At what biaxial strain in the (0001) plane does the mean nearest-neighbour distance of Nb6CN2 (P-3m1) reach 2.141 Å, within 0.001 Å? Calculations with PBEsol in GPAW are used to answer this. Calculations are available only at -3, -2, -1 and 0 %.

The search begins at 0 %, with a result of 2.156 Å.
So far the value is too high. The next setting, −1 %, is chosen on the side indicated by the fact that stretching a crystal usually moves its atoms apart, and it gives 2.150 Å.
The target is not yet reached in this direction. At −3 %, further on, the value is 2.141 Å.
The target value 2.141 Å is reached within the tolerance, which ends the search.